# Tuning Al2In3As2P3 (Cm) to a wanted in-plane stress by varying the biaxial strain in the (001) plane

We want the biaxial strain in the (001) plane at which Al2In3As2P3 (Cm) has an in-plane stress of 0.952 GPa, give or take 0.200 GPa. The runs below use PBEsol in VASP 6.6.1. The settings available are -1.5, -0.75, +0.75 and +1.5 %. No other values can be run.

A first calculation at -1.5 % comes out at -1.779 GPa. At this point the result is too low. The physics helps here: more stretching needs more tensile stress. So -0.75 % is the sensible next step, and it returns -0.876 GPa. The linear estimate through the last two runs is about +0.77 %. Running the nearest setting, +0.75 %, gives 0.843 GPa. The result is within the tolerance around the target, which ends the search after three runs.